Which of 11 crystals that contain indium has a shear modulus of 21.61 GPa, within 1.00 GPa? We calculate the shear modulus for one candidate at a time, with PBE in VASP 6.6.1. Earlier calculations give the formation energy of each candidate. The table lists them.

```
candidate   structure  formation energy (eV/atom)
AlGa2In2P5        R3m                      -0.355
GaInS3            R32                      -0.482
Ga2InP3          P3m1                      -0.327
AlIn3Sb3As        R3m                      -0.151
GaIn3Sb4           Cm                      -0.119
AlGaIn2As4      P-42m                      -0.309
In2SiGeO7          Cm                      -1.932
AlIn2As2P          Cm                      -0.327
Al2In2AsP3       Pmm2                      -0.395
ScAl3In2N6       P3m1                      -0.838
In6AsP5          C222                      -0.233
```

Earlier data on crystals that contain indium show a trend. Those with a higher formation energy mostly have a lower shear modulus. We let this trend guide the search.

First we calculate GaInS3. We get 23.90 GPa. We need a lower value, so we move to a higher formation energy. AlGa2In2P5 has -0.355 eV/atom and gives 39.92 GPa. The result for AlGa2In2P5 moves away from the target. This goes against the rule of thumb. So the formation energy is not all that counts. The search goes on. We need a lower value, so we move to a higher formation energy. GaIn3Sb4 has -0.119 eV/atom and gives 20.37 GPa. We draw a straight line through the last two points. It predicts the target near a formation energy of -0.134 eV/atom. The closest remaining candidate is AlIn3Sb3As (-0.151 eV/atom). Its result is 21.49 GPa. This crystal meets the target. No further calculation is needed.